This brief records a search among 14 crystals of four elements for a density of 5.6 g/cm³ (tolerance 0.2 g/cm³). Each candidate is calculated in turn with VASP 6.6.1 at the rev-vdW-DF2 level. Known values of mean atomic mass for the candidates are listed in the following table.

```
candidate           mean atomic mass (u)
SnPb4TeSe4 (R3m)                   139.1
Au3AsSeS2 (Cm)                     115.6
CuBiHN (R3m)                        71.9
Mo4TeSe4S3 (P3m1)                   77.0
Ga3B2SbN6 (P3m1)                    36.4
GaBBiAs (R3m)                       91.1
GaB5P2N4 (Amm2)                     20.1
In3B3PN5 (P3m1)                     39.8
TaNbTe3S (P3m1)                    114.8
NbSi5Ge3C3 (P3m1)                   40.6
Zn2CdSn3O6 (P4mm)                   57.9
Zr2TiSe4S2 (P-3m1)                  67.8
ZnCdSeS (R3m)                       72.2
CuAgSi4N6 (P-6m2)                   30.6
```

For crystals of four elements, previous results indicate that the density is mostly higher where the mean atomic mass is higher. The choice of candidates is guided accordingly.

The first candidate is CuAgSi4N6, with a density of 4.7 g/cm³. The last value being too low, Zn2CdSn3O6 follows, with a higher mean atomic mass of 57.9 u. It returns 5.6 g/cm³. Since the value is sufficiently close to the target of 5.6 g/cm³, this is the crystal that was being looked for. The search required two runs.